**Mean nearest-neighbour distance of LiPt (WC type) as a function of thickness of a film with (11-20) faces**

The thickness of a film with (11-20) faces is sought at which the mean nearest-neighbour distance of LiPt (WC type) comes to 2.606 Å, to within 0.002 Å. Runs use PBE with VASP. Calculations are available only at 4.1, 5.5, 6.9 and 8.3 Å.

Starting at 6.9 Å, the run gives 2.612 Å. Above target, direction unknown: a run at 5.5 Å gives 2.629 Å.

The change moved away from the target. A run on the other side, at 8.3 Å, gives 2.607 Å. This satisfies the tolerance. No more settings are tried.